The following question is considered: which of 14 gallium vacancies has a defect formation energy of 9.4 eV, within 0.4 eV? The defect formation energy is obtained with r2SCAN in the unnamed plane-wave code, one candidate after another.

For each candidate, the outward shift of the neighbours has already been calculated. The values are given below.

| candidate | crystal structure | defect | mean outward shift of neighbours (Å) |
|---|---|---|---|
| LuGaIn2O6 | R3 | Ga vacancy, cell of 39 atoms | 0.24 |
| Al2GaInO6 | R3 | Ga vacancy, cell of 39 atoms | 0.18 |
| Th2Ga | I4/mcm | Ga vacancy, cell of 23 atoms | 0.02 |
| Sc3GaO6 | R-3 | Ga vacancy, cell of 39 atoms | 0.12 |
| Ga2SbAs | P-4m2 | Ga vacancy, cell of 31 atoms | −0.27 |
| LaGa3Pd2 | P6/mmm | Ga vacancy, cell of 35 atoms | −0.05 |
| AlGaO3 | R32 | Ga vacancy, cell of 39 atoms | 0.15 |
| CaGa4O7 | C2/c | Ga vacancy (site 2 of 2), cell of 23 atoms | 0.17 |
| Al2Ga2SnO8 | C2/m | Ga vacancy, cell of 38 atoms | 0.17 |
| ZnGa2S4 | I-4 | Ga vacancy (site 2 of 2), cell of 34 atoms | −0.03 |
| Ga6As3P2N | Cm | Ga vacancy (site 2 of 6), cell of 35 atoms | 0.37 |
| GaP | R-3m | Ga vacancy, cell of 27 atoms | 0.01 |
| YAlGa4N6 | Cm | Ga vacancy (site 2 of 2), cell of 35 atoms | 0.10 |
| GaInN2 | Cm | Ga vacancy (site 2 of 3), cell of 35 atoms | 0.28 |

The selection makes use of the observation, from earlier results for gallium vacancies, that a larger outward shift of the neighbours is mostly accompanied by a higher defect formation energy.

A value of 1.5 eV results for the Ga vacancy in LaGa3Pd2, the first candidate. Since the value falls short of the target, a candidate with a larger outward shift of the neighbours is chosen, namely the Ga vacancy in LuGaIn2O6 (0.24 Å). The calculation yields 10.5 eV. From a straight line through the two most recent results, an outward shift of the neighbours of about 0.20 Å is expected to meet the target. The next candidate is the Ga vacancy in Al2GaInO6, whose outward shift of the neighbours of 0.18 Å comes closest, and the result is 9.7 eV. This crystal is therefore the one that was sought, and the search ends.